The task is to find the pressure at which the volume per atom of ZnBe2Al2Ni (Pm) reaches 11.9 Å³, within 0.1 Å³. This is answered by calculations with MACE-MPA-0 in MACE. The settings for which runs can be made are limited to 0, 4, 8 and 12 GPa. Values between or beyond these cannot be calculated.

A first run is made at 8 GPa. It gives 12.2 Å³. With the value too high, the choice of the next setting follows from physics: pressure lowers the volume per atom. The run at 12 GPa gives 11.9 Å³. This result is acceptable within the tolerance, which ends the search.